## Finding the strain along [001] under uniaxial stress that gives LaYAl2O6 (I-42m) a wanted minimum direct gap

Our aim is to tune the strain along [001] under uniaxial stress until the minimum direct gap of LaYAl2O6 (I-42m) equals 5.308 eV within 0.020 eV, with every step computed using HSE06 in the unnamed code. Before these calculations, the crystal structures had been relaxed with a different method, namely PBEsol. In answering it, we can draw only on calculations at -4.5, -3, -1.5 and 0 %, the settings at which runs are possible.

We begin at 0 %, where the calculation yields 5.195 eV. An extreme setting was used for the first run, and the value it produced is too low. This leaves settings on one side only, and the natural next step is -1.5 %. That run gives 5.319 eV. With this result inside the tolerance, the search stops, having taken two runs in total.